Among 12 crystals of space group Pmmm, the task is to find one with a formation energy of −0.3902 eV/atom, within 0.0600 eV/atom. The formation energy is calculated with rev-vdW-DF2 in CP2K, one candidate at a time.

From earlier calculations, the volume per atom is already known for each candidate. The values are as follows.

<table>
<tr><th>candidate</th><th>volume per atom (Å³)</th></tr>
<tr><td>HfTiNb2Si4</td><td>16.1</td></tr>
<tr><td>Mg2Sn2TeSe2S</td><td>25.8</td></tr>
<tr><td>Rb2Sr2I3Cl3</td><td>43.8</td></tr>
<tr><td>Nb2AlCu</td><td>16.0</td></tr>
<tr><td>SrCaAsCl</td><td>28.7</td></tr>
<tr><td>TiNbGa2</td><td>16.0</td></tr>
<tr><td>Rb2Sn2I3Cl3</td><td>42.2</td></tr>
<tr><td>Ti2NbN3</td><td>9.9</td></tr>
<tr><td>TiTaSiGe</td><td>15.9</td></tr>
<tr><td>Rb2Ge2I3Cl3</td><td>35.9</td></tr>
<tr><td>Ti2AlCu</td><td>15.1</td></tr>
<tr><td>Ta4Si3Ge</td><td>16.0</td></tr>
</table>

Earlier results for crystals of space group Pmmm show that those with a larger volume per atom mostly have a lower formation energy. This guides the choice of candidates. Starting with Rb2Sr2I3Cl3, the calculated formation energy is −2.1336 eV/atom. This is too low, so the next candidate has a smaller volume per atom: TiTaSiGe, whose volume per atom is 15.9 Å³. It gives −0.3065 eV/atom. A linear estimate puts the target at a volume per atom of about 17.2 Å³. Of the remaining crystals, HfTiNb2Si4 comes closest with 16.1 Å³, and its calculation gives −0.3897 eV/atom. With this result, the search for a crystal near −0.3902 eV/atom is complete.